Tuning the volume per atom of BaTiO3 (cubic perovskite) by strain along [001] under uniaxial stress

Which strain along [001] under uniaxial stress gives BaTiO3 (cubic perovskite) a volume per atom of 13.03 Å³, within 0.01 Å³? Runs with PET-MAD-S 1.6 in UPET 0.3.1 settle it. No setting other than 0, +1.5, +3 and +4.5 % can be run.

We start at 0 % and obtain 12.74 Å³. The current result is too low. Because stretching a crystal usually gives it more volume, the step goes to +1.5 %. It gives 12.84 Å³. The linear estimate from the last two runs is about +4.4 %, so the next run is at +4.5 %, the closest available setting: 13.03 Å³. The result is close enough to 13.03 Å³, and the search ends here.